### Selecting from single layers by electron affinity

Problem: which of the 14 single layers has an electron affinity of 3.5 eV, to within 0.1 eV? The electron affinity is calculated with r2SCAN+D4 in VASP 6.6.1, one candidate at a time. Before these calculations, the structures were relaxed with PBEsol.

From earlier calculations, the band gaps of the candidates are as follows.

```json
[
  {"candidate": "BePS3", "band gap (eV)": 2.48},
  {"candidate": "AlB3N4", "band gap (eV)": 4.63},
  {"candidate": "InSe", "band gap (eV)": 2.19},
  {"candidate": "SbAsTeSe2", "band gap (eV)": 0.64},
  {"candidate": "Sb2SeS2", "band gap (eV)": 1.09},
  {"candidate": "AlBN2", "band gap (eV)": 3.78},
  {"candidate": "BePTe3", "band gap (eV)": 0.55},
  {"candidate": "GaSe", "band gap (eV)": 2.61},
  {"candidate": "InSbTe2Se", "band gap (eV)": 0.72},
  {"candidate": "Al3BN4", "band gap (eV)": 3.43},
  {"candidate": "AlN", "band gap (eV)": 3.42},
  {"candidate": "BePO3", "band gap (eV)": 3.84},
  {"candidate": "AlHO2", "band gap (eV)": 5.09},
  {"candidate": "Sb2S3", "band gap (eV)": 1.42}
]
```

We are guided by earlier results for single layers: where the band gap is larger, the electron affinity is mostly smaller.

The calculation for AlB3N4, taken first, gives 1.2 eV. The value is too low. Moving to a smaller band gap, InSe (2.19 eV) gives 4.1 eV. The linear estimate for the band gap is about 2.69 eV. The nearest candidate left is GaSe (2.61 eV), giving 3.5 eV. This crystal therefore meets the requirement, which ends the search.